**Selecting from films with (11-20) faces by ionisation energy**

Which of the 10 films with (11-20) faces reaches an ionisation energy of 5.149 eV, within 0.050 eV? To answer this, PBE calculations in SIESTA are run for one candidate at a time.

Earlier calculations give the band gap of each candidate, as listed below.

| candidate | crystal structure | film | band gap (eV) |
|---|---|---|---|
| SiGe2Sn(11-20) | R3m | 8.3 Å, H-capped | 1.045 |
| YScInN3(11-20) | P3m1 | 10.1 Å | 1.014 |
| NaSbSeS(11-20) | R3m | 6.1 Å | 0.732 |
| Al2In3P5(11-20) | R3m | 8.2 Å | 1.461 |
| Al5As2P3(11-20) | R3m | 4.0 Å | 2.188 |
| CuAgBr2(11-20) | R3m | 4.2 Å | 1.659 |
| MgZnCdO3(11-20) | P3m1 | 4.7 Å | 1.091 |
| BN(11-20) | wurtzite | 5.1 Å | 3.903 |
| BeGeAs2(11-20) | R3m | 9.7 Å | 0.226 |
| Al3Ga2AsP4(11-20) | R3m | 5.9 Å | 0.428 |

In earlier results for films with (11-20) faces, the ionisation energy is mostly higher where the band gap is larger. This is used to choose the next candidate.

For BN(11-20), the first candidate, the ionisation energy comes out as 6.581 eV. Since the result is above the target, the next candidate has a smaller band gap. The choice is Al5As2P3(11-20) (2.188 eV), which gives 5.713 eV. The last two results, joined by a straight line, point to a band gap near 1.074 eV. Next is MgZnCdO3(11-20), whose band gap of 1.091 eV is closest, and it gives 5.016 eV. Linear estimation from the last two results suggests a band gap of about 1.300 eV. With 1.461 eV, Al2In3P5(11-20) is the nearest candidate left. It yields 5.351 eV. After four runs, the screen ends without a match. Going by the results so far and the rule that guided the search, the wanted crystal should have a band gap between 1.091 eV and 1.461 eV, yet none of the untried candidates falls in that range. The closest result was that of MgZnCdO3(11-20), with 5.016 eV.